## A target band gap among crystals that contain magnesium

Among 12 crystals that contain magnesium, I looked for one with a band gap of 3.649 eV, within 0.100 eV. I calculated the band gap with PBEsol in VASP, one candidate at a time. From earlier calculations I already have the mean nearest-neighbour distance of every candidate. They are listed here:

```
candidate       structure  mean nearest-neighbour distance (Å)
MgGeO2               Amm2                               1.9845
Li2MgTl           Heusler                               2.8873
MgZn4CdTe6             C2                               2.6558
Mg2SeS                R3m                               2.4777
MgAg2SiTe4          I-42m                               2.6245
Mg3ZnSi4N8             P1                               1.8238
Mg4Te3Se            P-4m2                               2.7143
Mg2Zn3Cd3O8          P3m1                               2.0040
MgTi2ZnO6            C2/c                               1.8540
Mg2Pt        antifluorite                               2.6915
Li3MgGa4            P-4m2                               2.7420
MgCd2HgTe4             Pm                               2.7998
```

For crystals that contain magnesium, the earlier data suggest a pattern: the mean nearest-neighbour distance and the band gap mostly move in opposite directions. So when I needed a smaller band gap, I looked at candidates with a larger mean nearest-neighbour distance.

The search began with MgZn4CdTe6, which gave a band gap of 1.225 eV. Since the result was too low, the next candidate needed a smaller mean nearest-neighbour distance. I chose Mg2Zn3Cd3O8, with 2.0040 Å, and got 0.285 eV. Mg2Zn3Cd3O8 did not follow the rule of thumb: its result moved away from the target. So the mean nearest-neighbour distance is only part of the picture, and the search continued. To bring the value up, I turned to a crystal with a smaller mean nearest-neighbour distance. That was Mg3ZnSi4N8, at 1.8238 Å, which gave 3.701 eV. With this result within the tolerance, the search is over after three runs, and this is the crystal I was after.